At which share of P replaced by As does the Debye temperature of Ga2In4Sb3P3 (C2) reach 250.0 K, within 1.0 K? We answer this with calculations using PET-MAD-S 1.6 in UPET. Only a fixed set of settings is available. These are 0, 33.3, 66.7 and 100 %.

We start at 0 %. The result is 257.8 K. The first run sits at one end of the available settings. Its value is too high. Settings on one side remain to be tried. Next comes 33.3 %, with a result of 249.3 K. The result agrees with 250.0 K within the tolerance. The search ends after two runs. By interpolation between the runs, the value 250.0 K lies at about 30.6 %.